### Screening films that contain sulfur for a target ionisation energy

Which of 14 films that contain sulfur has an ionisation energy of 6.474 eV, within 0.070 eV? We calculate the ionisation energy one candidate at a time with PBEsol in VASP.

The table below gives the band gap of each candidate, taken from earlier calculations.

```
candidate	crystal structure	film	band gap (eV)
Pb4SeS3(11-20)	R-3m	8.4 Å	1.187
Zn3TeS2(10-10)	–	10 Å, Te at the surface	0.839
BaZrS3(001)	Pnma	3.5 Å	0.645
Cd4TeSeS2(010)	Cm	10.7 Å	1.374
Zn2SO(010)	Cm	5.2 Å	2.180
Pb4TeSe2S(110)	P4mm	12.3 Å	0.714
Hg5Ge3Sn2S5(11-20)	–	9 Å, Sn at the surface	0.556
Zn3HgS4(010)	Cm	7.7 Å	1.981
ZnGa2S3O(101)	–	9 Å, O at the surface	2.304
Mg2ZnSe2S(100)	Cmc2_1	18.5 Å	2.500
Cd5Se2S3(11-20)	R3m	4.2 Å	2.022
Zn5TeSe2S2(100)	Imm2	8.0 Å	1.510
Cd3Hg3TeSe2S3(10-10)	P31m	6.4 Å	1.484
Be2CdHgS4(11-20)	P3m1	5.6 Å	2.068
```

Among films that contain sulfur, a larger band gap has mostly gone with a higher ionisation energy in earlier results, which helped direct the search.

The first calculation, for Hg5Ge3Sn2S5(11-20), yields 4.585 eV. This is too low, so a crystal with a larger band gap comes next: ZnGa2S3O(101), whose band gap is 2.304 eV. It gives 6.507 eV. The search thus ends with this crystal as the one that was sought.